Runs with PBE in SIESTA 5.4.2 search for the pressure that brings the lattice parameter b of TaNbO4 (Cmmm) to 6.9911 Å, within 0.0040 Å. The available settings are 0, 2.5, 5 and 10 GPa, and nothing in between can be run.

At 0 GPa, the first result is 7.0314 Å. Because pressure usually shortens the lattice parameters, a value that is too high calls for a move toward 2.5 GPa. There the result is 7.0103 Å. From the last two runs, a linear estimate gives roughly 4.8 GPa. 5 GPa is the nearest setting on offer, and it yields 6.9900 Å. Close enough to 6.9911 Å. The search stops after three runs.